For Ta2W3N5 (P-6m2), the biaxial strain in the (0001) plane that gives a density of 15.36 g/cm³, within 0.02 g/cm³, is sought with PET-OMAD-S calculations in UPET 0.3.1. Runs can be made at 0, +0.8, +1.6 and +2.4 % and at no other settings.

At 0 %, the result is 15.83 g/cm³. It is known that stretching a crystal usually lowers its density. With the current value too high, the next setting is +1.6 %, giving 15.51 g/cm³. A linear estimate from the last two runs puts the target near +2.35 %. The closest setting, +2.4 %, yields 15.36 g/cm³. That is close enough to 15.36 g/cm³, within tolerance, so no further run is made.